# Selection from crystals that contain iron on the basis of net spin moment per atom

A crystal with a net spin moment per atom of 1.855 μB, within 0.060 μB, was searched for among 10 crystals that contain iron. To this end, the net spin moment per atom was computed with GPAW, using LDA, for one candidate at a time. Prior to these calculations, all structures were relaxed at the PBEsol level. For each candidate, the density of states near the Fermi level obtained in earlier calculations is summarized in the table below.

| candidate | structure | DOS within 0.2 eV of the Fermi level (states/eV per atom) |
|---|---|---|
| FeNi3B2 | Fmm2 | 0.80 |
| AlFe2B2 | Cmmm | 0.64 |
| Fe3Co3Pd | R3 | 0.98 |
| Fe3Ni | Cu3Au type | 1.62 |
| FeNiPd2 | P4/mmm | 0.89 |
| Fe2PdPt | P3m1 | 1.09 |
| Fe2Pt | P-3m1 | 1.23 |
| FePd | NiAs type | 0.77 |
| FePd6Sb | P4/mmm | 0.76 |
| Fe2RuBiO6 | R3 | 0.57 |

Earlier results for crystals that contain iron show that those with a higher density of states near the Fermi level mostly have a larger net spin moment per atom. This trend was used to guide the choice of candidates.

1. The search was started with AlFe2B2, giving 0.412 μB.
2. Since the value fell short of the target, Fe2Pt, with a higher density of states near the Fermi level of 1.23 states/eV per atom, was calculated next, yielding 1.880 μB.

With this value, the crystal sought was found, and no further candidates were examined.